Our target is an elastic constant C12 of 49 GPa, with a tolerance of 5 GPa. The candidates are 16 crystals that contain lanthanum. We compute their elastic constants C12 one by one with MACE-MPA-0 in MACE 0.3.16. Earlier calculations give the formation energy of each candidate. The table below lists these values.

```
candidate            formation energy (eV/atom)
La2BeSnO6 (R-3)                         -2.7780
La2ScInO6 (P4/mmm)                      -2.9254
LaCu2BiSe2O2 (P4mm)                     -1.3856
LaAl2Ga5O12 (R3)                        -2.4077
NaLaTi2O6 (Fm-3m)                       -3.1558
La2AsO2 (I4/mmm)                        -2.7884
LaTiRu2O6 (R3)                          -2.0884
LaInRh2Sn (I4mm)                        -0.6112
La3InC (Pm-3m)                          -0.3668
KLaNb2O6 (P4/mmm)                       -2.8193
LaMgNO (P4/mmm)                         -1.7952
LaSc2InO6 (R3)                          -3.0448
Ba2LaSbO6 (R-3)                         -2.7771
LaScTaNbO8 (I-4)                        -3.2290
La3Pb (Cu3Au type)                      -0.3934
LaYTi2O6 (P4/mmm)                       -3.2391
```

For crystals that contain lanthanum, earlier results link the formation energy to the elastic constant C12. A higher formation energy mostly comes with a lower elastic constant C12. The search follows this trend.

1. We start with La2BeSnO6. The calculation gives 185 GPa.
2. The last result lies above the target. We pick La3InC, since its formation energy of -0.3668 eV/atom is higher. Its result is 32 GPa.
3. A linear estimate from the last two results suggests a formation energy of about -0.6347 eV/atom. Among those left, LaInRh2Sn is nearest, at -0.6112 eV/atom. Its result is 49 GPa.

This lies within the tolerance. The search therefore stops at this crystal.